At which thickness of a film with (11-20) faces does the surface energy of HfSiC2 (R3m) come to 1.50 J/m², within 0.02 J/m²? Calculations with PBE in CP2K 2026.2 answer the question. Runs exist only at the following settings: 5, 6.6, 8.3 and 9.9 Å.

A first run at 8.3 Å returns 1.60 J/m². The result exceeds the target. To learn which way to move, we add a run at 9.9 Å and get 1.50 J/m². With this result inside the tolerance, the search is complete.